Which of 13 crystals of four elements has a formation energy of -3.0834 eV/atom, within 0.1000 eV/atom? The formation energy is calculated for one candidate at a time with r2SCAN in the unnamed code.

The table gives the known mean atomic mass of all candidates.

```
candidate           mean atomic mass (u)
ZrTiV2O8 (P1)                         31
GaIn3AsN3 (P3m1)                      66
Ge4TeSe2S5 (Cm)                       61
BaSrTi2O6 (Fm-3m)                     42
Ti2AlNi2P (R3m)                       45
AlGaInN3 (Cm)                         42
Ba2ScNbO6 (P4/mmm)                    51
AlGa3AsN3 (P3m1)                      44
NbMnAlCo (F-43m)                      58
ZnAlInO4 (Imma)                       39
AlGa2InP4 (R3m)                       51
LaMnBiO (P4/nmm)                     105
Zn4CdTeSe4 (R3m)                      82
```

Among crystals of four elements, a higher mean atomic mass has mostly gone together with a higher formation energy in earlier results. The search uses this as a guide. We start with Zn4CdTeSe4. Its formation energy comes out as -0.7275 eV/atom. The value is too high, so the search turns to a lower mean atomic mass: Ti2AlNi2P, at 45 u, gives -0.7505 eV/atom. The result lies above the target, which points to a lower mean atomic mass. The next candidate is ZrTiV2O8, with 31 u, and it gives -3.0299 eV/atom. This crystal is the one that was looked for, so the search ends here.